Objective: find the pressure at which the Drude plasma energy of YC2 (I4/mmm) reaches 7.5 eV, within 0.1 eV. Method: PBEsol calculations in the unnamed code. The set of permitted settings is 0, 3, 6 and 12 GPa. Runs outside this set are not possible.

Run 1 at 0 GPa: 7.1 eV.

The first run used an end setting of the range and the result was too low. Only settings on one side remain. The next run uses 6 GPa, which gives 7.3 eV.

Drawing a straight line through the last two points puts the target near 12.0 GPa. The run at 12 GPa, the closest available setting, gives 7.5 eV.

The result meets the target of 7.5 eV within tolerance. The search ends after three runs.